Finding the biaxial strain in the (001) plane that gives GeO2 (rutile) the wanted maximum zone-centre phonon frequency without LO shift

We looked for the biaxial strain in the (001) plane at which the maximum zone-centre phonon frequency without LO shift of GeO2 (rutile) comes to 793.9 cm⁻¹, give or take 2.0 cm⁻¹. All runs were done with PBE in CP2K. Keep in mind that results exist only at -3.6, -2.4, -1.2 and 0 %.

The search begins at -3.6 %, with a result of 827.5 cm⁻¹. An extreme setting was tried first. The value there is too high. Only one direction is left open. Setting -1.2 % is run next. It yields 793.5 cm⁻¹. It is within the tolerance, so the search is done after two runs.